Screening crystals that contain bismuth by band gap

We look for the crystal among 12 crystals that contain bismuth whose band gap is 3.5 eV, within 0.1 eV, and calculate the band gap of one candidate at a time with r2SCAN in VASP 6.6.1. The structures we use had previously been relaxed with a different method, PBE.

The following table gives the known mean atomic mass of all candidates.

| candidate | structure | mean atomic mass (u) |
|---|---|---|
| Cs2VBiO4 | C2 | 74 |
| GeBi2Te2S2 | I-4m2 | 116 |
| GaInBi2O6 | P-6m2 | 70 |
| ScBiO3 | R3c | 60 |
| TaNbBi2 | C2 | 173 |
| KBiO2 | C2/c | 70 |
| Rb2Al2Bi2O7 | P-3m1 | 58 |
| FeBiAsS | P4/nmm | 93 |
| K4AgAuBiSb | Cm | 99 |
| MnSnBi | Fmmm | 128 |
| In3BiAsP | Pm | 110 |
| NaBiS2 | Fdd2 | 74 |

For crystals that contain bismuth, earlier results link a higher mean atomic mass to a smaller band gap in most cases, and the search relies on this link.

A calculation for FeBiAsS, the first candidate, yields 0.0 eV. To raise the result, the next candidate is Rb2Al2Bi2O7, whose mean atomic mass of 58 u is lower. It gives 3.6 eV. This matches the target of 3.5 eV, and the search stops after two runs.